The aim was to find the thickness of a film with (11-20) faces at which the mean nearest-neighbour distance of NbN (NiAs type) came to 2.075 Å, within 0.004 Å. The runs used PET-OMAD-S in UPET. Only a fixed set of settings was available for the simulations: 4.4, 5.9, 7.4 and 8.9 Å.

A first calculation at 7.4 Å yielded 2.100 Å.

The value was above the target, but one run gave no direction, so the next was made at 4.4 Å, giving 2.033 Å.

Since 4.4 Å and 7.4 Å bracketed the target, 5.9 Å was tried next and gave 2.075 Å.

This matched 2.075 Å closely enough, and the search was complete.